The aim is to identify, from 11 crystals of space group P3m1, a crystal whose maximum zone-centre phonon frequency without LO shift equals 323 cm⁻¹ with a tolerance of 20 cm⁻¹. Candidates are calculated one after another with PBEsol in the unnamed plane-wave code. The candidates are listed below together with their mean nearest-neighbour distance, as obtained in earlier calculations.

| candidate | mean nearest-neighbour distance (Å) |
|---|---|
| GaAuPdSn | 2.65 |
| TiTaSi | 2.68 |
| Ti2NbCN2 | 2.12 |
| VWCN | 2.12 |
| Al6AsPN4 | 1.99 |
| AgPt2Ru | 2.69 |
| Zn3Se2S | 2.38 |
| MgPb5Te3Se3 | 2.88 |
| Si3SnC4 | 1.91 |
| Al3Ga2InSb6 | 2.67 |
| SnPb7 | 2.95 |

For crystals of space group P3m1, earlier data suggest that the maximum zone-centre phonon frequency without LO shift is mostly lower where the mean nearest-neighbour distance is larger, which is used to direct the search.

The first candidate, AgPt2Ru, gives a maximum zone-centre phonon frequency without LO shift of 221 cm⁻¹. As this falls short of the target, a crystal with a smaller mean nearest-neighbour distance is chosen next: Al3Ga2InSb6, with 2.67 Å, which gives 317 cm⁻¹. As this matches the target within the tolerance, the crystal sought has been found and the search terminates.